Calculations with PBEsol in VASP, one candidate at a time, are to find which of 11 crystals that contain tantalum has a formation energy of -2.75 eV/atom within 0.09 eV/atom.

The candidates and their known mean atomic mass are these:

| candidate | structure | mean atomic mass (u) |
|---|---|---|
| TaNbO5 | Pmc2_1 | 50.6 |
| TaSiGe2 | P-4m2 | 88.6 |
| TaGaCu4O8 | I-4m2 | 45.2 |
| Ta2Nb2C3 | I4/mmm | 83.4 |
| Ta2NbN3 | P3 | 82.8 |
| ZrTaC | R3m | 94.7 |
| TaCoSn2O6 | Fm-3m | 57.3 |
| ScTaGa2As2 | F222 | 85.9 |
| Ta2SbAsO8 | P1 | 57.2 |
| TaAl10Re | P312 | 53.1 |
| TaW2O8 | Amm2 | 61.5 |

Since earlier results for crystals that contain tantalum mostly pair a higher mean atomic mass with a higher formation energy, the search is steered accordingly.

The search starts with ScTaGa2As2, which gives -0.46 eV/atom.

Since the result lies above the target, the next candidate should have a lower mean atomic mass. The choice is TaNbO5 (50.6 u), giving -2.75 eV/atom.

The crystal sought is thus found, its value meeting the target of -2.75 eV/atom within the tolerance.